In this part we want to find the pressure at which the density of Ge2Sn2Se3S (Pm) reaches 5.7 g/cm³, within 0.1 g/cm³. To answer this we ran calculations with r2SCAN+rVV10 in VASP 6.6.1. Only the settings 0, 1.5, 3 and 4.5 GPa were possible for the runs.

At 0 GPa, the result is 5.4 g/cm³. Our current value is too low. From physics we expect that pressure raises the density. Following that, we chose 1.5 GPa, and it gave 5.7 g/cm³. That is within the tolerance, so the search stops here.